## Finding the biaxial strain in the (001) plane that gives BaAsF (Cmcm) the wanted density

Task: find the biaxial strain in the (001) plane at which the density of BaAsF (Cmcm) reaches 5.57 g/cm³, within 0.02 g/cm³. Each trial is an HSEsol+SOC calculation in the unnamed code. For this exercise, the available settings are limited to -2, -1, 0, +1 and +2 %.

Starting at 0 %, the result is 5.48 g/cm³. So far the result is too low, and it is known that stretching a crystal usually lowers its density. The search therefore continues with -1 % and obtains 5.58 g/cm³. That is close enough to 5.57 g/cm³ to lie within the tolerance, so the search stops after two runs. For exactly 5.57 g/cm³, interpolation between the runs gives a setting of about -0.90 %.